# Finding the biaxial strain in the (0001) plane at which Al2Ga6AsP7 (P3m1) reaches a target minimum direct gap

The question here is the biaxial strain in the (0001) plane at which the minimum direct gap of Al2Ga6AsP7 (P3m1) comes to 1.06 eV, within 0.02 eV. It is answered by calculations with PBEsol in SIESTA. All structures used here had first been relaxed with r2SCAN. Calculations can be done at 0, +0.75, +1.5 and +2.25 % and at no other setting.

At 0 %, the first run gives 1.29 eV. A value that is too high at the outermost setting leaves a single direction open. The search therefore continues with +0.75 % and obtains 1.17 eV. By a linear estimate from the last two runs, the target lies at about +1.44 %. The next run is at +1.5 %, the nearest available setting, and gives 1.07 eV. This agrees with 1.06 eV to within the tolerance, and the search is complete.

For reference, the runs are listed below in the sequence in which they were performed.

| strain (%) | minimum direct gap (eV) |
|---|---|
| 0 | 1.29 |
| 0.75 | 1.17 |
| 1.5 | 1.07 |